Finding the biaxial strain in the (0001) plane that gives MoSnS4 (P-6m2) a chosen strain normal to the plane

The question is at which biaxial strain in the (0001) plane the strain normal to the plane of MoSnS4 (P-6m2) reaches −1.202 %, within 0.100 %. Calculations with rev-vdW-DF2 in VASP answer it. The permitted settings are -2.4, -1.2, +1.2 and +2.4 %. Runs at other settings are not possible.

The search starts at −1.2 %. The value there is 0.515 %.

The result up to now is too high. The relevant fact is that a crystal that is stretched in a plane usually gets thinner across it. This points toward +2.4 %. At +2.4 % the value is −1.172 %.

This meets the target. The answer is +2.4 %, with a value of −1.172 %. The search took two runs.